The question was at which biaxial strain in the (001) plane the density of Si3Sn (P-4m2) reaches 3.516 g/cm³, within 0.005 g/cm³. It was answered by calculations with MACE-MPA-0 in MACE 0.3.16. The settings at which runs are possible are limited to -1.6, -0.8, 0, +0.8 and +1.6 %.

A value of 3.539 g/cm³ was obtained from the first run, at -0.8 %. The run so far gave a value that is too high, and stretching a crystal usually lowers its density. This points towards 0 %, which was run next and gave 3.514 g/cm³. With this result the target of 3.516 g/cm³ is reached within the tolerance, and the search was ended after two runs. By interpolation between the runs, exactly 3.516 g/cm³ would be reached at about -0.064 %.